Let us ask at what pressure the effective hole mass of CsAu (CsCl type) equals 0.237 mₑ, allowing a tolerance of 0.007 mₑ. The answer comes from calculations with GLLB-SC, made in GPAW 26.7.0. The structures used here are not relaxed with the present method but had been relaxed earlier with r2SCAN. For this question the available settings are 0, 1, 2 and 4 GPa, and the answer must be drawn from among them.

Starting at 0 GPa, we find 0.327 mₑ.

The first run used a setting at one end of the available range, and its value came out too high. Only the settings on one side of it therefore remain, and the next is 1 GPa, which gives 0.275 mₑ.

The last two runs, joined by a straight line, point to roughly 1.7 GPa. At 2 GPa, the nearest available setting, the result is 0.238 mₑ.

With this result inside the tolerance, the search is complete. It took three runs.